The exercise asked which of 8 crystals that contain strontium had a volume per atom of 12.06 Å³, within 0.70 Å³. The volume per atom was calculated with revPBE in VASP, one candidate at a time.

The table below listed the candidates with their mean atomic mass, which was known before the search began.

```
candidate         structure  mean atomic mass (u)
SrVO3      cubic perovskite                 37.31
Rb3Sr            Cu3Au type                 86.01
SrCu2As2             I4/mmm                 72.91
SrO               rock salt                 51.81
SrMg2              P6_3/mmc                 45.41
Sr3SnO                Pm-3m                 79.51
SrMn2P2               P-3m1                 51.89
SrAuSi3                I4mm                 73.77
```

The choice was guided by earlier results for crystals that contain strontium: among them, a higher mean atomic mass mostly came with a larger volume per atom.

1. For the first candidate, SrCu2As2, the calculation gave 20.04 Å³.
2. Since the last result was too high, a candidate with a lower mean atomic mass was taken. For SrMn2P2 (51.89 u), 18.82 Å³ was obtained.
3. Being too high, the result led to the choice of SrMg2, a crystal with a lower mean atomic mass of 45.41 u, which yielded 34.74 Å³.
4. The result for SrMg2 moved away from the target, against the rule of thumb, so mean atomic mass was not all that counted. The search went on. Being too high, the result led to the choice of SrVO3, a crystal with a lower mean atomic mass of 37.31 u, which yielded 11.75 Å³.

The search was finished after four runs: the value for SrVO3 came to 11.75 Å³.